### BN (P6_3/mmc): finding the strain along [1-100] under uniaxial stress that gives the wanted volume per atom

Our target is a volume per atom of 8.667 Å³ for BN (P6_3/mmc), within 0.009 Å³. We vary the strain along [1-100] under uniaxial stress and calculate each setting with LDA in CP2K. At present the workflow accepts just the settings -2.4, -1.6, -0.8 and 0 %.

The first run, at 0 %, gives 8.783 Å³. The last run leaves the value too high. It is known that stretching a crystal usually gives it more volume. Accordingly, the next run takes -0.8 %, giving 8.725 Å³.

A linear estimate from the last two runs puts the target near -1.60 %. We run the nearest available setting, -1.6 %, and get 8.668 Å³. The value is close enough to 8.667 Å³, so no further runs follow.

The table below lists all runs described above, in the order in which we made them.

```
strain (%)	volume per atom (Å³)
0	8.783
-0.8	8.725
-1.6	8.668
```